For AlGa3O6 (R3), the biaxial strain in the (0001) plane is sought that gives an in-plane stress of -5.477 GPa, with a tolerance of 0.900 GPa. All runs use PBE+D3 in CP2K. The protocol allows calculations at -2, -1, +1 and +2 % and at no intermediate or further settings.

Run 1, at -2 %, gives -10.035 GPa. At this stage the result is too low, and more stretching needs more tensile stress. Setting +1 % is therefore run next. It gives 4.549 GPa. Drawing a straight line through the two latest results puts the target near -1.1 %, so the next run is at -1 %. It gives -4.861 GPa. That lies within the tolerance, and no further runs are needed.